# The in-plane stress of AgF (CsCl type) as a function of biaxial strain in the (001) plane

At which biaxial strain in the (001) plane does the in-plane stress of AgF (CsCl type) reach 2.8 GPa, within 0.3 GPa? We answered this with calculations using LDA in SIESTA 5.4.2. The available runs are restricted to -2, -1, +1 and +2 %, and intermediate settings were not computed.

The search began at -2 %, where the value is -2.7 GPa. Given that more stretching needs more tensile stress, a value that is too low points toward +1 %, and the run there gave 1.3 GPa. A linear estimate from the last two runs points to about +2.1 %. We used +2 %, as near to this as possible, and found 3.0 GPa. With this the target of 2.8 GPa is met within the tolerance, and the search is complete.

All of these runs are collected in the following table in the order in which they were carried out.

| strain (%) | in-plane stress (GPa) |
|---|---|
| -2 | -2.7 |
| 1 | 1.3 |
| 2 | 3.0 |